The target is an in-plane Young's modulus of 93.9 N/m, within 3.0 N/m. The candidates are 14 single layers. They are calculated one after the other with r2SCAN in the unnamed plane-wave code.

For each candidate, the mean nearest-neighbour distance is known from earlier calculations. The table shows these values.

\begin{tabular}{lr}
\hline
candidate & mean nearest-neighbour distance (Å) \\
\hline
Al2TeSe & 2.5540 \\
In2Te3 & 2.9314 \\
Al3Ga2InTe6 & 2.6081 \\
WSeS & 2.4535 \\
Al2SeS & 2.3822 \\
NbSnS4 & 2.5008 \\
PtSe2 & 2.5116 \\
Nb3SnS8 & 2.4909 \\
SiSn3Se4S4 & 2.4995 \\
InBiSe3 & 2.7805 \\
CrClO & 2.0938 \\
TaS2 & 2.4728 \\
HfTiTe4 & 2.8142 \\
GaInTe2 & 2.6467 \\
\hline
\end{tabular}

We rely on a trend seen in single layers. There, the in-plane Young's modulus is mostly lower when the mean nearest-neighbour distance is larger. The trend applies only to single layers.

The first candidate is Al2TeSe. Its in-plane Young's modulus comes out at 67.8 N/m. Below target. We move to a smaller mean nearest-neighbour distance and calculate Al2SeS, at 2.3822 Å. This gives 81.6 N/m. The value falls short. A smaller mean nearest-neighbour distance should help, so CrClO (2.0938 Å) is next. It gives 144.7 N/m. The range from 2.0938 Å to 2.3822 Å is where the wanted mean nearest-neighbour distance should lie. That range follows from the results so far and the rule that guided the search. It contains no untried candidate. The closest result was 81.6 N/m, for Al2SeS. The search ends here without a match.